This section determines the biaxial strain in the (100) plane that brings the band gap of Sr3HfTi2O9 (P4/mmm) to 2.272 eV within 0.002 eV. The calculations use r2SCAN in GPAW. The calculations cover only the settings -1, -0.5, 0, +0.5 and +1 %.

The first run, at +1 %, gives 2.183 eV.

With the first run at the outermost setting and its value too low, all remaining settings lie on a single side. The calculation therefore continues with 0 %, which yields 2.244 eV.

A straight line through the two latest runs meets the target near -0.46 %. The closest setting on offer is -0.5 %. It returns 2.267 eV.

The last step goes the right way but not far enough, so we move on to -1 %. It gives 2.272 eV.

With this value inside the tolerance, the search stops. It takes four runs in all.

For reference, the next table gathers all of these runs in the sequence in which they were performed.

| strain (%) | band gap (eV) |
|---|---|
| 1 | 2.183 |
| 0 | 2.244 |
| -0.5 | 2.267 |
| -1 | 2.272 |